Calculations with PBE in VASP 6.6.1 are used to locate the strain along [100] under uniaxial stress at which the volume per atom of CsKFe4As4 (Cmmm) equals 20.987 Å³ to within 0.010 Å³. Runs are available only at -2.25, -1.5, -0.75 and 0 %.

Run 1 at 0 %: 21.212 Å³. The current value is too high, and stretching a crystal usually gives it more volume. This points to −0.75 % as the next setting. It gives 21.137 Å³. A straight line through the last two runs reaches the target at about −2.25 %. The nearest available setting, −2.25 %, gives 20.993 Å³. This is within the tolerance, and the search ends.